We seek the strain along [111] under uniaxial stress at which the band gap of BP (zinc blende) equals 1.133 eV to within 0.030 eV. The calculations use PBEsol as implemented in VASP 6.6.1. Runs are limited to -4.5, -3, -1.5 and 0 %, and no intermediate settings are available.

The initial calculation at -4.5 % yields 0.550 eV.

A value that is too low at the outermost setting leaves only one direction for the search. The next run therefore used -3 %, and the value obtained was 0.793 eV.

Drawing a straight line through the two most recent points gives about -0.9 % for the target. The closest setting we can use is -1.5 %, and it yields 0.975 eV.

A linear estimate from the last two results places the target near -0.2 %. We therefore run at 0 %, the closest available setting, and obtain 1.112 eV.

The result is within the tolerance of the target value, so no further runs are needed.